A target volume per atom of 12.204 Å³, with a tolerance of 0.009 Å³, is set for Si2N2O (Cmc2_1). The required strain along [001] under uniaxial stress is located by calculations with PBE in VASP. Runs are restricted to -1, -0.5, 0, +0.5 and +1 %.

The initial calculation is performed at 0 % and yields 12.175 Å³. Because stretching a crystal usually gives it more volume, and the value so far is too low, the search was moved to +1 %. A value of 12.268 Å³ was found. By linear estimate, the target should be reached at about +0.31 %. The next run is therefore made at +0.5 %, which gives 12.222 Å³. No setting gives a result within the tolerance. The target of 12.204 Å³ lies between the results for the neighbouring settings 0 % and +0.5 %, but neither is close enough. The closest is +0.5 %, with 12.222 Å³. A straight line between the two results reaches 12.204 Å³ at about +0.31 %.